## Finding the thickness of a film with (10-10) faces that gives Zr2AlN (P6_3/mmc) a chosen density of states near the Fermi level

For Zr2AlN (P6_3/mmc), we search for the thickness of a film with (10-10) faces that gives a density of states near the Fermi level of 0.752 states/eV per atom within 0.006 states/eV per atom. The calculations use PBE in VASP. Calculations are possible at 5.6, 8.5, 11.3 and 14.1 Å and at no intermediate or further settings.

The first run, at 14.1 Å, gives 0.627 states/eV per atom. A first result below the target at the outermost setting leaves only one direction open. The search therefore turns to 8.5 Å and finds 0.726 states/eV per atom. The direction is right, but the step is too short. At 5.6 Å, further along, the result is 0.755 states/eV per atom. This is close enough to the target of 0.752 states/eV per atom, which ends the search after three runs.